**Looking for a crystal with a chosen ionisation energy among films that contain lithium**

Among 13 films that contain lithium, I searched for the one whose ionisation energy is 3.515 eV, with a tolerance of 0.100 eV. I calculated the ionisation energy for each candidate in turn using PBE in GPAW.

I started from earlier calculations of the band gap, which I collected for all candidates in this table:

```
candidate,crystal structure,film,band gap (eV)
Li2Zn2AsP(11-20),R3m,6.2 Å,0.7
Li4CdP2(11-20),R-3m,8.7 Å,1.1
LiTaO3(11-20),R3c,5.2 Å,3.7
Li2S(111),antifluorite,6.6 Å,3.5
LiBiI4(110),Imma,9.4 Å,1.8
Ca4LiGaAs4(010),Cm,6.4 Å,0.4
BaLi2Si(100),Pmmn,4.7 Å,0.1
CaLiAs(10-10),P-62m,12.4 Å,0.8
Li5I3Br2(110),–,"11 Å, Br at the surface",3.3
Li3PSe2S2(100),P-42_1m,12.3 Å,1.9
LiNbS3(11-20),R3c,6.3 Å,1.1
Li2CO3(001),C2/c,8.7 Å,5.2
NaLiCl2(110),–,"8 Å, Li at the surface",4.5
```

Among films that contain lithium, a larger band gap mostly goes with a higher ionisation energy, according to earlier results. This helped me decide which candidate to try.

The search started with Li2CO3(001), whose ionisation energy turned out to be 5.828 eV. The value was too high. I therefore picked Li3PSe2S2(100), with a smaller band gap of 1.9 eV, and got 5.928 eV. Against my expectation, Li3PSe2S2(100) moved the result away from the target. So other things besides the band gap must play a role, and I carried on. To bring the result down, I went to BaLi2Si(100), which has a smaller band gap (0.1 eV). Its result was 2.421 eV. From a linear estimate based on the last two results, the target should lie near a band gap of 0.7 eV. The closest remaining candidate was Li2Zn2AsP(11-20), at 0.7 eV, which gave 4.212 eV. Using the last two results for a linear estimate, I expected the target at a band gap of about 0.5 eV. Among the remaining crystals, Ca4LiGaAs4(010) with 0.4 eV was the nearest, and its result was 3.574 eV. This crystal is the one I was looking for, so the search ended there.